Reaching a target transverse strain in In6Se7 (P2_1/m) by varying the strain along [010] under uniaxial stress

To find the strain along [010] under uniaxial stress at which In6Se7 (P2_1/m) has a transverse strain of 0.28 %, within 0.05 %, a series of PET-OMat-S calculations was run in UPET. Only the settings -1.6, -0.8, +0.8 and +1.6 % were available for the runs.

Starting from -1.6 %, the first result is 0.49 %. At this point the result is too high. It is known that a crystal that is stretched in one direction usually shrinks across it. This points the search toward +0.8 %, where the value is -0.25 %. From the last two runs, a linear estimate puts the target at about -0.92 %. The closest setting available is -0.8 %, and there the result is 0.25 %. The value is close enough to the target, and the search ends after three runs.